### Adjusting the pressure until KScHf2O6 (Amm2) has the wanted minimum direct gap

You want to know what pressure brings the minimum direct gap of KScHf2O6 (Amm2) to 3.639 eV, give or take 0.010 eV. I find out with PBE in VASP 6.6.1. Keep in mind that the setup allows 0, 5, 10 and 15 GPa and nothing else.

The first result, at 0 GPa, is 3.608 eV. A value below the target came from the very first run, which used an extreme setting. Only the settings on the opposite side are left, and 5 GPa is tried next, giving 3.659 eV. Although 3.639 eV falls between the results for the neighbouring settings 0 GPa and 5 GPa, neither of them comes within the tolerance, so the search ends without a match. Of the two, 5 GPa comes closest with 3.659 eV, and interpolating linearly between them puts the target near 3.0 GPa.